# Looking through crystals of space group P4/mmm for a set value of degree of spin polarisation near the Fermi level

The question is which of 10 crystals of space group P4/mmm has a degree of spin polarisation near the Fermi level of 99 %, to within 3 %. The degree of spin polarisation near the Fermi level is calculated for one candidate at a time with RPBE in GPAW 26.7.0. The crystal structures had been relaxed beforehand with PBE.

Below, for each candidate, is its mean atomic mass, which is known beforehand.

| candidate | mean atomic mass (u) |
|---|---|
| Sr2TiCrO6 | 37.11 |
| MnCdO2 | 49.84 |
| Ba2TaRuO6 | 65.27 |
| Fe4Co3Pt | 74.41 |
| Fe4Co3Ni | 57.36 |
| CdCoO2 | 50.84 |
| La2AlFeO6 | 45.66 |
| Fe2PtRu | 101.96 |
| Fe2NiRu | 67.86 |
| Ba2TaFeO6 | 60.74 |

Earlier results for crystals of space group P4/mmm show that those with a higher mean atomic mass mostly have a lower degree of spin polarisation near the Fermi level, which guides the choice here. A first run on Fe2PtRu returns a degree of spin polarisation near the Fermi level of 25 %. As the result is below the target, the next candidate should have a lower mean atomic mass. Fe4Co3Ni, at 57.36 u, comes out at 70 %. Too low. Moving to a lower mean atomic mass, we try Sr2TiCrO6 (37.11 u), which gives 100 %. That matches the target of 99 %. Search closed after three runs.